Problem: find a crystal among 12 crystals that contain magnesium with a minimum direct gap of 4.496 eV, within 0.100 eV. Method: calculate the minimum direct gap with HSE06 in VASP 6.6.1, candidate by candidate. The crystal structures were relaxed beforehand with PBEsol.

The following table gives the known mean atomic mass for each candidate.

```json
[
  {"candidate": "Mg2GeO4", "structure": "I-42d", "mean atomic mass (u)": 26},
  {"candidate": "MgCdSe2", "structure": "R-3m", "mean atomic mass (u)": 74},
  {"candidate": "Mg2Pd3O8", "structure": "P6_3mc", "mean atomic mass (u)": 38},
  {"candidate": "SrMgFeH6", "structure": "F-43m", "mean atomic mass (u)": 19},
  {"candidate": "MgGeSeS", "structure": "R3m", "mean atomic mass (u)": 52},
  {"candidate": "Mg6TeSe4S", "structure": "P3m1", "mean atomic mass (u)": 52},
  {"candidate": "Mg5TeS4", "structure": "R3m", "mean atomic mass (u)": 38},
  {"candidate": "NaMgSb", "structure": "P4/nmm", "mean atomic mass (u)": 56},
  {"candidate": "MgCd3Te2Se2", "structure": "P3m1", "mean atomic mass (u)": 97},
  {"candidate": "MgPbSeS", "structure": "R3m", "mean atomic mass (u)": 86},
  {"candidate": "MgS", "structure": "wurtzite", "mean atomic mass (u)": 28},
  {"candidate": "MgPb2Se2S", "structure": "Cmc2_1", "mean atomic mass (u)": 105}
]
```

Among crystals that contain magnesium, a higher mean atomic mass mostly goes with a smaller minimum direct gap, according to earlier results. We use this to choose the next candidate.

First, Mg2Pd3O8 is calculated. The result is 2.514 eV.

Since the value is too low, we choose Mg2GeO4, whose mean atomic mass is lower, at 26 u. Its result is 5.165 eV.

A straight line through the last two results puts the target at a mean atomic mass of about 29 u. Among the remaining candidates, MgS comes nearest, with 28 u, and gives 4.548 eV.

This crystal meets the target of 4.496 eV within the tolerance, so it is the one we wanted.